In this example we search 15 crystals that contain sulfur for a maximum zone-centre phonon frequency without LO shift of 334.25 cm⁻¹, allowing 4.00 cm⁻¹, and we calculate the maximum zone-centre phonon frequency without LO shift of one candidate at a time with Stillinger-Weber in LAMMPS. Before starting, we list the bulk modulus of each candidate, which is known from earlier calculations.

| candidate | bulk modulus (GPa) |
|---|---|
| Zn2TeS (R3m) | 95.0 |
| Zn3Cd5SeS7 (R3m) | 72.0 |
| Hg4Se3S (P3m1) | 55.4 |
| Zn2HgSe2S (I-4m2) | 68.8 |
| Zn3TeS2 (I-4m2) | 89.9 |
| Zn4CdTeS4 (R3m) | 96.7 |
| Zn5CdTe3S3 (P3m1) | 88.4 |
| Cd3Hg3Te4S2 (Pm) | 48.1 |
| ZnHg3SeS3 (Pm) | 68.6 |
| Zn4HgSe2S3 (Cm) | 77.2 |
| Zn2Cd3Te3S2 (R3m) | 57.4 |
| Cd4Hg2Se3S3 (P3m1) | 57.6 |
| Zn3Te2S (I-4m2) | 76.5 |
| Zn3Cd3SeS5 (Cm) | 70.2 |
| ZnHg2Te2S (Imm2) | 55.1 |

Among crystals that contain sulfur, a higher bulk modulus has mostly gone together with a higher maximum zone-centre phonon frequency without LO shift in earlier results. We use this trend to decide which candidate to try next. Our first choice is Zn5CdTe3S3, for which we obtain 437.08 cm⁻¹. As the last result is too high, we pick Cd3Hg3Te4S2, whose bulk modulus of 48.1 GPa is lower, and find 331.71 cm⁻¹. With this result inside the tolerance, we have found the crystal we were looking for.